### Strain along [001] under uniaxial stress required for a target mean nearest-neighbour distance in SrSn2PbO6 (I-42m)

We want to find the strain along [001] under uniaxial stress that brings the mean nearest-neighbour distance of SrSn2PbO6 (I-42m) to 2.193 Å, within 0.001 Å. The mean nearest-neighbour distance is calculated with PBE, using VASP 6.6.1. The available settings are limited to -2, -1, 0, +1 and +2 %, and no runs are possible between or beyond them.

We start at 0 %, which gives 2.195 Å. The value so far is too high. Since stretching a crystal usually moves its atoms apart, the next run moves to -1 %, which gives 2.189 Å. Between -1 % and 0 %, two adjacent settings, the result passes through 2.193 Å, yet neither setting lands within the tolerance. The closest result is 2.195 Å, from 0 %. A linear estimate places 2.193 Å at roughly -0.3 %.